Our goal: tune the strain along [001] under uniaxial stress until the volume per atom of GeSnSb4Te8 (Cm) comes to 33.64 Å³, to within 0.06 Å³. Each run is a PET-MAD-S 1.6 calculation done in UPET. The settings we can run are -2, -1, 0, +1 and +2 %, and those are the only ones available to us.

First we try +1 %. The result is 34.54 Å³. Here the physics tells us where to go: stretching a crystal usually gives it more volume. Our value is too high, so we step to -1 % and get 33.93 Å³.

The linear estimate from the last two runs is about -2.0 %. We take -2 %, the nearest setting we have, which gives 33.63 Å³. This is close enough to 33.64 Å³, and we can stop after three runs.